Search over strain along [001] under uniaxial stress for a target band gap of InBN2 (P-4m2)

I wanted to find the strain along [001] under uniaxial stress at which the band gap of InBN2 (P-4m2) reaches 0.746 eV, within 0.020 eV, using MS2 calculations in VASP. I can only run calculations at the following settings: -1.5, 0, +1.5 and +3 %.

I started at 0 % and obtained 0.861 eV.

The value is above the target. To find the direction, I tried +1.5 %, which gave 0.748 eV. The result lies within the tolerance of the target, so no further runs are needed.